Calculations with PBE (CP2K) were used to establish which strain along [0001] under uniaxial stress brings the transverse strain of HfB2 (P6/mmm) to 0.39 %, with a tolerance of 0.06 %. Runs are restricted to -3, -1.5, +1.5 and +3 %.

The search begins at -3 %, where the result is 0.59 %. Given that a crystal that is stretched in one direction usually shrinks across it, and that the value so far is too high, the next setting is -1.5 %. It gives 0.28 %. The settings -3 % and -1.5 % are neighbours among those available, and the target of 0.39 % lies between their results. Neither result is within the tolerance, however. The closer of the two is -1.5 %, with 0.28 %, and a straight line between the two results reaches 0.39 % at about -2.0 %.